**Worked example: the pressure at which MgHgPb3Te5 (R3m) reaches a given lattice parameter a**

Worked exercise: using revPBE in SIESTA 5.4.2, determine the pressure for which the lattice parameter a of MgHgPb3Te5 (R3m) equals 4.409 Å to within 0.009 Å. The calculations can be carried out only at the following settings: 0, 2, 4 and 6 GPa.

At 0 GPa the calculation gives 4.551 Å. As the current value is too high and pressure usually shortens the lattice parameters, the search moves to 4 GPa. This gives 4.428 Å. Not far enough yet, although the direction is right. A run further on, at 6 GPa, returns 4.385 Å. Between 4 GPa and 6 GPa there are no further settings, and although their results straddle 4.409 Å, neither is close enough. We report 4 GPa as the closest, at 4.428 Å. Drawing a straight line between the two results, the target would be met at about 4.9 GPa.